# Searching crystals that contain tungsten for a chosen volume per atom

Which of 9 crystals that contain tungsten has a volume per atom of 19.582 Å³, within 0.090 Å³? We calculate the volume per atom of one candidate at a time with PBE+D3(BJ) in the unnamed code. For each candidate, the table lists the mean atomic mass, which is known beforehand.

| candidate | mean atomic mass (u) |
|---|---|
| W3MoSe12 (P4) | 99.70 |
| WMo2S6 (Cm) | 63.12 |
| W2Se3S (P-3m1) | 106.11 |
| W3MoSe6S2 (P3m1) | 98.78 |
| W3MoS2O6 (Cm) | 67.30 |
| W2TeS3 (Pmn2_1) | 98.58 |
| ReWSe4 (P-6m2) | 114.32 |
| ReWSe2S2 (P3m1) | 98.69 |
| W2Mo2SeS7 (Pm) | 71.91 |

In earlier results for crystals that contain tungsten, candidates whose mean atomic mass is higher mostly have a volume per atom that is larger. This guides which one the search tries.

For W2Se3S, the first candidate, the calculation returns 19.213 Å³. Since the value lies below the target, we choose ReWSe4 for its higher mean atomic mass, 114.32 u. Its result is 19.573 Å³. This is the crystal the search is after, found after two runs.